The task is to find, among 13 films with (001) faces, one whose ionisation energy is 7.6 eV within 0.1 eV. Candidates are calculated one by one with LDA, using VASP. The crystal structures had been relaxed beforehand with r2SCAN.

Values of the band gap, known from earlier calculations, are available for all candidates and are gathered below.

```
candidate	crystal structure	film	band gap (eV)
CsReO4(001)	I4_1/amd	7.3 Å	4.3
GaAs(001)	Pa-3	3.5 Å	1.6
RuS2(001)	Pa-3	11.2 Å	0.9
GeO2(001)	P4_12_12	12.6 Å	2.1
RbCl(001)	rock salt	6.7 Å	4.6
Na4ZnCdS4(001)	I222	21.8 Å	1.9
HfO2(001)	P2_1/c	7.9 Å	4.1
Al4GeO8(001)	C2/m	22.7 Å	2.2
LiAgCl2(001)	–	11 Å, Li at the surface	1.8
ThGeO4(001)	I4_1/a	14.3 Å	3.8
CsAgCl2(001)	Cmcm	5.5 Å	2.7
TaInO4(001)	P2/c	10.4 Å	2.7
CuAgCl2(001)	–	11 Å, Cu at the surface	0.3
```

For films with (001) faces, earlier results link a larger band gap to a higher ionisation energy in most cases. The choice of the next candidate follows this rule.

We begin with LiAgCl2(001), which gives 5.6 eV. Below the target as it is, this result calls for a crystal with a larger band gap. The choice falls on CsReO4(001), with 4.3 eV, which gives 7.6 eV. The crystal sought is therefore this one, found within the tolerance of the target after two runs.